Among 11 zinc vacancies, we look for one whose defect formation energy is 1.86 eV, to within 0.20 eV. Each candidate is calculated separately with PBEsol, using Quantum ESPRESSO.

The table below summarizes the outward shift of the neighbours of each candidate, taken from earlier calculations.

| candidate | crystal structure | defect | mean outward shift of neighbours (Å) |
|---|---|---|---|
| ZnCdO2 | P3m1 | Zn vacancy (site 1 of 2), cell of 31 atoms | 0.2 |
| ZnO | Imm2 | Zn vacancy, −4.5% biaxial strain in the (110) plane, cell of 31 atoms | 0.1 |
| MgZn3O4 | Pm | Zn vacancy (site 2 of 3), cell of 31 atoms | 0.2 |
| ZrZn2 | cubic Laves | Zn vacancy, cell of 23 atoms | -0.1 |
| ZnSe | wurtzite | Zn vacancy, cell of 35 atoms | -0.1 |
| MgZn5O6 | R3 | Zn vacancy (site 3 of 3), cell of 23 atoms | 0.3 |
| ZnHgSe2 | P3m1 | Zn vacancy (site 3 of 3), cell of 35 atoms | -0.1 |
| ZnSiO3 | R32 | Zn vacancy, cell of 39 atoms | 0.0 |
| Zn3CdO4 | P3m1 | Zn vacancy (site 1 of 3), cell of 31 atoms | 0.2 |
| MgZn4CdO6 | P3m1 | Zn vacancy (site 3 of 4), cell of 35 atoms | 0.2 |
| Zn2SeS | P3m1 | Zn vacancy (next to 3 S and 1 Se), +3% biaxial strain in the (0001) plane, cell of 35 atoms | 0.0 |

Earlier results for zinc vacancies show that those with a larger outward shift of the neighbours mostly have a higher defect formation energy. We use this to guide the choice of candidates. We begin with the Zn vacancy in ZnSiO3, which gives 4.52 eV. Since the value is too high, the next candidate should have a smaller outward shift of the neighbours. We take the Zn vacancy in ZrZn2, with -0.1 Å, which gives 1.89 eV. With this, the target of 1.86 eV is met, and the search among the crystals ends.